Screening of crystals that contain lead for a given shear modulus

Calculations with PBEsol in VASP 6.6.1 are used to find which of 10 crystals that contain lead has a shear modulus of 40.94 GPa to within 3.00 GPa, treating one candidate at a time.

Earlier calculations provide the volume per atom for every candidate. These values are given in the following table.

```
candidate           volume per atom (Å³)
MgPbTeSe (R3m)                    26.919
ZnPbSe2 (R-3m)                    22.980
NaPbSb (P4/nmm)                   33.029
SrMo2PbO8 (I-4)                   14.560
PbTe (rock salt)                  33.418
MgSnPbTe3 (P3m1)                  30.220
LiPb (P4/mmm)                     21.634
TaAlPb2O6 (Fm-3m)                 12.002
PbO2 (Pbcn)                       13.735
ScPb2SbO6 (P4/mmm)                13.314
```

Earlier results show a trend for crystals that contain lead: those with a larger volume per atom mostly have a lower shear modulus. Candidates are chosen with this in mind.

The first calculation concerns SrMo2PbO8. Its shear modulus comes out at 29.82 GPa.

As the value is too low, a candidate with a smaller volume per atom is selected, namely TaAlPb2O6, with 12.002 Å³. Its result is 97.74 GPa.

A straight line through the last two results puts the target at a volume per atom of about 14.141 Å³. Of the remaining candidates, PbO2 comes closest (13.735 Å³), and it gives 41.31 GPa.

The result matches the target of 40.94 GPa within the tolerance, so this crystal is the one sought, found after three runs.